Finding the pressure at which InNiCu (P3m1) reaches a chosen lattice parameter a

This part asks at which pressure the lattice parameter a of InNiCu (P3m1) comes to 4.222 Å, with a tolerance of 0.006 Å. To answer this, calculations were run with PBEsol in GPAW 26.7.0. Calculations can only be carried out at the following settings: 0, 5, 10 and 15 GPa.

The first run, at 0 GPa, gives 4.269 Å.

At this stage the value is too high. Since pressure usually shortens the lattice parameters, the search moved to 5 GPa, and the calculation there gave 4.225 Å. This is within the tolerance of the target, so the search ends here.